This experiment searches 9 crystals of three elements for a cohesive energy of 3.052 eV/atom, allowing 0.060 eV/atom either way. Each candidate is calculated separately with Hartree-Fock, using VASP 6.6.1. The geometries come from a prior relaxation with r2SCAN, a method other than the one used for the properties.

For every candidate, the mean atomic mass is known in advance:

| candidate | mean atomic mass (u) |
|---|---|
| SrMg2O3 (Immm) | 31 |
| GaAgO2 (R-3m) | 52 |
| CdCN2 (R-3m) | 38 |
| SiC3N4 (Pm) | 15 |
| AlAgO2 (R-3m) | 42 |
| AlCuS2 (R-3m) | 39 |
| SnSeS (I2_12_12_1) | 77 |
| In2TeS4 (I4/m) | 69 |
| LiAlS2 (I-42d) | 25 |

Earlier results for crystals of three elements show that those with a higher mean atomic mass mostly have a lower cohesive energy. This guides the choice of the next candidate. The first candidate is In2TeS4, with a cohesive energy of 1.569 eV/atom. Because the last result falls short of the target, LiAlS2 is taken next for its lower mean atomic mass of 25 u. Its result is 3.036 eV/atom. With this the search is complete. This crystal meets the target of 3.052 eV/atom within the tolerance.